Task: find the strain along [001] under uniaxial stress at which the volume per atom of K4Sb2O5 (Amm2) reaches 21.66 Å³, within 0.02 Å³. Calculations with PBE in VASP 6.6.1 answer this. Runs are possible only at -3.6, -2.4, -1.2 and 0 %.

A first calculation at -2.4 % returns 21.32 Å³.

Current value: too low. It is known that stretching a crystal usually gives it more volume. Accordingly, -1.2 % comes next and gives 21.48 Å³.

From the last two runs, a linear estimate gives roughly +0.1 %. 0 % is the nearest setting on offer, and it yields 21.65 Å³.

This lies within the tolerance. Done in three runs.